The question is which of 9 crystals of four elements has a band gap of 4.3 eV, within 0.2 eV. I calculated the band gap one candidate at a time with rVV10 in VASP. The crystal structures come from a prior r2SCAN relaxation. Here are the candidates with their known mean atomic mass:

```
candidate    structure  mean atomic mass (u)
Cd2Ge2I3N3          R3                    79
ZrTiPb2O6       P4/mmm                    65
GaInCuO4           R3m                    45
GeSn2TeSe3          P1                    96
Mg2ZnCdTe4          Cm                    92
Zr2Si3GeO12         P2                    30
Ba3MgNb2O9       P-3m1                    51
Ti3Ta3Al2C4       P3m1                    66
YScSi2O7            C2                    27
```

I chose the next candidate using a trend from earlier results: for crystals of four elements, a higher mean atomic mass mostly means a smaller band gap.

I started with Ti3Ta3Al2C4, which gives 0.0 eV.

The value is too low, so YScSi2O7 is tried next for its lower mean atomic mass of 27 u. It gives 4.6 eV.

A linear estimate from the last two results gives a mean atomic mass of roughly 30 u, so I went with Zr2Si3GeO12 (30 u), the closest left, and got 4.2 eV.

So this crystal is the answer, after three runs.